Screening films with (110) faces for a target ionisation energy

The search covers 14 films with (110) faces, with a target ionisation energy of 5.985 eV and a tolerance of 0.100 eV. The ionisation energy of one candidate at a time is calculated with HSE06@PBE in GPAW 26.7.0. The calculations used structures previously relaxed with PBE.

The table lists the band gap of the candidates, as obtained in earlier calculations.

```json
[
  {"candidate": "CdTe(110)", "crystal structure": "zinc blende", "film": "9.4 Å", "band gap (eV)": 2.0},
  {"candidate": "Li2BrCl(110)", "crystal structure": "P4/mmm", "film": "10.7 Å", "band gap (eV)": 6.5},
  {"candidate": "CdSiAs2(110)", "crystal structure": "I-42d", "film": "8.5 Å", "band gap (eV)": 1.5},
  {"candidate": "NaAlAsI(110)", "crystal structure": "Fmmm", "film": "5.9 Å", "band gap (eV)": 1.4},
  {"candidate": "Al2O3(110)", "crystal structure": "C2/m", "film": "11.4 Å", "band gap (eV)": 5.0},
  {"candidate": "Li2Zn3InN3(110)", "crystal structure": "–", "film": "10 Å, In at the surface", "band gap (eV)": 1.7},
  {"candidate": "Hg3TeS2(110)", "crystal structure": "–", "film": "7 Å, S at the surface", "band gap (eV)": 0.8},
  {"candidate": "Na2LiGaAs2(110)", "crystal structure": "Cmce", "film": "9.2 Å", "band gap (eV)": 1.3},
  {"candidate": "GaN(110)", "crystal structure": "zinc blende", "film": "8.0 Å", "band gap (eV)": 2.6},
  {"candidate": "AlP(110)", "crystal structure": "zinc blende", "film": "9.7 Å", "band gap (eV)": 1.7},
  {"candidate": "SnS2(110)", "crystal structure": "Fd-3m", "film": "10.5 Å", "band gap (eV)": 1.7},
  {"candidate": "GaInN2(110)", "crystal structure": "I-42d", "film": "3.4 Å", "band gap (eV)": 2.3},
  {"candidate": "K2SiF6(110)", "crystal structure": "Fm-3m", "film": "8.8 Å", "band gap (eV)": 8.8},
  {"candidate": "Na4H3F(110)", "crystal structure": "P4/mmm", "film": "9.6 Å", "band gap (eV)": 4.3}
]
```

Earlier results for films with (110) faces show that a larger band gap mostly comes with a higher ionisation energy. This trend guides the choice of candidates.

1. Candidate 1 is SnS2(110), and the result is 6.644 eV.
2. This is above the target, so the next candidate has a smaller band gap: Hg3TeS2(110), with a band gap of 0.8 eV. It gives 6.005 eV.

This lies inside the tolerance, which identifies this crystal as the one sought.